The aim is to find the biaxial strain in the (001) plane at which the mean nearest-neighbour distance of InPd (CsCl type) reaches 2.8612 Å, within 0.0010 Å. Calculations with PBE in Quantum ESPRESSO 7.5 are used. Runs can be made at 0, +1, +2 and +3 % and at no other settings.

At 0 %, the first run yields 2.8577 Å.

The result so far is too low. The search continues on the side indicated by the fact that stretching a crystal usually moves its atoms apart, with +1 % giving 2.8636 Å. None of the available settings meets the target. The results for 0 % and +1 %, which are neighbours, enclose 2.8612 Å but both lie outside the tolerance. Of the two, +1 % is closer, with 2.8636 Å. Linear interpolation gives an estimate of about +0.6 %.